## Finding the thickness of a film with (001) faces that gives GeO2 (P4_12_12) a chosen band gap

The question here is at which thickness of a film with (001) faces the band gap of GeO2 (P4_12_12) reaches 2.263 eV, within 0.006 eV. I answered it with PBEsol calculations in GPAW. These calculations start from structures that had already been relaxed with r2SCAN. Runs are possible only at the following settings: 5.4, 7.2, 9 and 10.8 Å.

A first run is made at 7.2 Å. It gives 2.344 eV. The result is above the target. With only one run, the direction is not yet known. A second run at 5.4 Å gives 2.385 eV. The last step was in the wrong direction. The search turns around. The run at 9 Å gives 2.298 eV. The direction of the last step was correct. It was just too small. A run further on, at 10.8 Å, gives 2.263 eV. The target of 2.263 eV is met within the tolerance. The search took four runs.